Searching among crystals of three elements for a given density

The task is to find, among 11 crystals of three elements, a crystal with a density of 5.71 g/cm³, to within 0.40 g/cm³. Each candidate is calculated separately with optB88-vdW in SIESTA. The mean atomic mass is already known for every candidate. It is listed below.

| candidate | mean atomic mass (u) |
|---|---|
| ZnIn2S4 (P6_3mc) | 60 |
| ZnAgPt2 (Pmmm) | 141 |
| ScPO4 (I4_1/amd) | 23 |
| Al4Se3S (P3m1) | 47 |
| Ga2TeSe (Cm) | 87 |
| MgZnO2 (P4/nmm) | 30 |
| Hg6Se5S (Cm) | 136 |
| ZrGeO4 (I4_1/a) | 38 |
| Ta3MoC4 (Pm-3m) | 86 |
| Li3PS4 (I-42m) | 23 |
| MgGeO3 (R-3) | 29 |

Earlier results for crystals of three elements show that those with a higher mean atomic mass mostly have a higher density. We use this to guide the choice.

1. Our first calculation is for MgGeO3. The density is 4.71 g/cm³.
2. We are below the target, so the next crystal should have a higher mean atomic mass. ZrGeO4 fits, with 38 u, and gives 5.84 g/cm³.

The result lies within the tolerance, so we have found the crystal we wanted after two runs.